**Tuning the density of Cs2InAuCl6 (Pmn2_1) through the pressure**

This search targets a density of 5.321 g/cm³ (within 0.070 g/cm³) for Cs2InAuCl6 (Pmn2_1) by varying the pressure. All runs use PET-OMat-S in UPET 0.3.1. Only the settings 0, 2, 4 and 8 GPa could be computed, so the answer has to be chosen from among them.

My first run, at 0 GPa, gives 3.907 g/cm³.
At this point my result was too low. It is known that pressure raises the density, so the next setting I chose was 2 GPa, and it yielded 4.499 g/cm³.
Following a straight line through the last two runs, the target should lie near 4.8 GPa. The nearest available setting, 4 GPa, gives 4.842 g/cm³.
Drawing a straight line through the two most recent results, I place the target at about 6.8 GPa. The calculation at 8 GPa, the closest setting available, yields 5.331 g/cm³.
The result agrees with 5.321 g/cm³ within the tolerance, which concluded the search. In total I made four runs.